**Identifying which of the crystals of space group P3m1 meets a set minimum direct gap**

Calculations with G0W0@PBE in ABINIT were run on one candidate at a time to find which of 12 crystals of space group P3m1 had a minimum direct gap of 1.27 eV, within 0.10 eV. Structural relaxation had been done earlier with PBE, and those structures were used as input. The table below gives the known mean atomic mass of each candidate.

| candidate | mean atomic mass (u) |
|---|---|
| GaAlAs2 | 61.6 |
| YScO3 | 36.4 |
| GaAlP2 | 39.7 |
| ScAlN2 | 25.0 |
| YScAlN3 | 33.8 |
| Ga3As2P | 65.0 |
| AlInP2 | 50.9 |
| Al2GaSb3 | 81.5 |
| Sr3GeSe | 82.9 |
| LiYTeO | 59.9 |
| GaAlN2 | 31.2 |
| ZnSn2SeS2 | 74.3 |

Among crystals of space group P3m1, a higher mean atomic mass had mostly gone with a smaller minimum direct gap in earlier results, and the choice was guided by this.

Starting with AlInP2, the result was 2.20 eV.

The value was too high. The search moved to a higher mean atomic mass with GaAlAs2 (61.6 u), which gave 1.09 eV.

A straight line through the last two results put the target at a mean atomic mass of about 59.9 u. Of the remaining candidates, LiYTeO came nearest, with 59.9 u, and it gave 1.41 eV.

The search ended without a match. Based on the results so far and the rule that guided the search, the wanted crystal was expected to have a mean atomic mass between 59.9 u and 61.6 u, but none of the untried candidates fell in that range. The closest result was that of LiYTeO, at 1.41 eV.